Which of 12 crystals that contain germanium has an effective electron mass of 0.50 mₑ, within a tolerance of 0.02 mₑ? To answer this, the effective electron mass of individual candidates is calculated in turn with r2SCAN in VASP. For each candidate, the band gap has been determined in previous calculations, as summarised in the table below.

| candidate | structure | band gap (eV) |
|---|---|---|
| Si5GeN8 | Cc | 4.85 |
| Mg2GeSnO6 | Cc | 2.70 |
| TiSi2GeO8 | Pm | 1.79 |
| SiGeO4 | Pc | 5.05 |
| ZnGeO3 | R-3 | 3.12 |
| Ge4PbTe2Se3 | R3m | 0.61 |
| KAlGeO4 | P31c | 4.50 |
| GeSe2 | P6_222 | 0.43 |
| Ge2SnO6 | C222 | 3.23 |
| Si11GeN16 | P1 | 5.01 |
| Hf2SiGeO8 | C2/m | 2.25 |
| GePbTeS | R3m | 0.89 |

In selecting candidates, use is made of the observation, based on earlier results for crystals that contain germanium, that a larger band gap is mostly associated with a larger effective electron mass.

1. As the first candidate, Si11GeN16 is calculated, yielding an effective electron mass of 0.61 mₑ.
2. The result is above the target, which points to a crystal with a smaller band gap. For KAlGeO4, with a band gap of 4.50 eV, the value obtained is 0.47 mₑ.
3. Drawing a straight line through the two most recent results, the target corresponds to a band gap of roughly 4.61 eV. Among the candidates left, Si5GeN8, with 4.85 eV, lies closest, and its calculation gives 0.50 mₑ.

This crystal is therefore the one that was sought, and the search ends after three runs.